Among 11 crystals that contain gadolinium, I looked for one with a maximum atomic spin moment of 7.02 μB, within 0.01 μB, calculating the maximum atomic spin moment with PBE+U in VASP for one candidate at a time.

For each candidate, the volume per atom has been calculated previously and is given in the following table.

| candidate | structure | volume per atom (Å³) |
|---|---|---|
| GdRuB4 | Pbam | 10.36 |
| Gd2AlRu | P6_3cm | 22.80 |
| Na7GdIn4 | C222_1 | 30.08 |
| Gd2In10Ni | I4/mmm | 26.91 |
| SrGdFe2O5 | Pmc2_1 | 13.45 |
| GdMnIn4 | Cmcm | 23.88 |
| Gd2NiIr5C2 | P4/mbm | 14.28 |
| GdCoPd12 | Fm-3c | 17.07 |
| GdNb3O9 | C2/m | 12.19 |
| GdMgPb | Pnma | 27.19 |
| Gd3GaFeS7 | P6_3 | 20.70 |

The search was guided by a trend seen in earlier results for crystals that contain gadolinium, namely that a larger volume per atom mostly comes with a larger maximum atomic spin moment. For Gd2NiIr5C2, the first candidate, the result was 6.88 μB. This value is too low. A larger volume per atom was called for, so I chose GdMnIn4, at 23.88 Å³, which gave 7.01 μB. This is the crystal I was looking for, so the search ends here.